## PbS (rock salt): density as controlled by biaxial strain in the (110) plane

The question addressed here is what biaxial strain in the (110) plane gives PbS (rock salt) a density of 7.57 g/cm³, to within 0.01 g/cm³. Each step is a calculation with AM05, carried out in SIESTA. The available settings are limited to -0.5, 0, +0.5 and +1 %.

The search begins at 0 %, which yields 7.52 g/cm³.
It is known that stretching a crystal usually lowers its density. As the value at this point was too low, −0.5 % was chosen next and returned 7.57 g/cm³.
That lies close enough to 7.57 g/cm³, and the search stops after two runs.